Looking through crystals of space group P-3m1 for the right formation energy

Which of the 10 crystals of space group P-3m1 has a formation energy of -1.0911 eV/atom, give or take 0.1000 eV/atom? I checked one candidate at a time with optB88-vdW calculations in SIESTA 5.4.2. Below is the mean atomic mass of each candidate, which was known beforehand.

```
candidate	mean atomic mass (u)
Ga2Ge2Se5	76
Rb2ZnNiCl6	51
Ga2Ge2S5	49
Sc2Ge2Se5	70
Ba3Hf2TiO9	64
Ga2Ge2Te5	103
GeSb4Te7	121
Re2MoO9	51
WMoN2	77
Ba3HfTi2O9	55
```

For crystals of space group P-3m1, previous results suggest that the mean atomic mass and the formation energy mostly rise together. Candidates with a higher mean atomic mass should therefore have a higher formation energy, and I chose on that basis.

The first candidate was Ga2Ge2Se5, and its formation energy came out as -0.4049 eV/atom. The value was above the target. Going to a lower mean atomic mass meant Ba3Hf2TiO9, at 64 u, which gave -3.7055 eV/atom. The value was below the target. Going to a higher mean atomic mass meant Sc2Ge2Se5, at 70 u, which gave -1.1393 eV/atom. Since this is within the tolerance, this crystal is the answer, found after three runs.